At which pressure does the lattice parameter c of SiSnPb2Sb4 (I-4) reach 6.29 Å, within 0.01 Å? I answer this with PBEsol calculations in VASP. I can give results for 0, 1.5, 3 and 4.5 GPa only, since these are the settings at which runs are possible.

The run at 0 GPa comes first and gives 6.39 Å. Because pressure usually shortens the lattice parameters and the current value is too high, the next setting to try is 3 GPa. It gives 6.29 Å. This is within the tolerance, so I stopped after two runs.